Using SIESTA 5.4.2 with PBEsol+D3, candidates from 17 crystals that contain gallium are calculated one by one until one has a band gap of 0.41 eV within 0.05 eV.

From earlier calculations, each candidate has a known volume per atom:

| candidate | structure | volume per atom (Å³) |
|---|---|---|
| GaAgTe2 | I-42d | 29.291 |
| Ga2AsP | P-4m2 | 21.363 |
| Ga3AsP2 | I-4m2 | 20.984 |
| GaInAs2 | R3m | 25.489 |
| GaIn3Se3S | P3m1 | 26.737 |
| GaTe | P-6m2 | 29.652 |
| AlGa2As3 | P3m1 | 22.744 |
| Ga3In2Sb5 | I-4m2 | 30.899 |
| GaAlSb2 | P3m1 | 28.897 |
| AlGaAg2O4 | P-3m1 | 11.378 |
| Ga4SeS3 | Cm | 21.810 |
| Al2Ga3Sb5 | R3m | 28.846 |
| GaInAs2 | P-4m2 | 25.288 |
| Ga3AlAs4 | Cm | 22.836 |
| GaIn2P3 | I-4m2 | 23.520 |
| GaAs | wurtzite | 22.796 |
| Ga5Sb4P | I-4 | 26.546 |

Earlier results for crystals that contain gallium show that those with a larger volume per atom mostly have a smaller band gap. This guides the choice.

1. A first calculation, for GaIn2P3, returns 0.94 eV.
2. Since the result exceeds the target, Al2Ga3Sb5 follows, with a larger volume per atom of 28.846 Å³, and yields 0.42 eV.

The search ends here, after two runs: this crystal meets the target, 0.41 eV.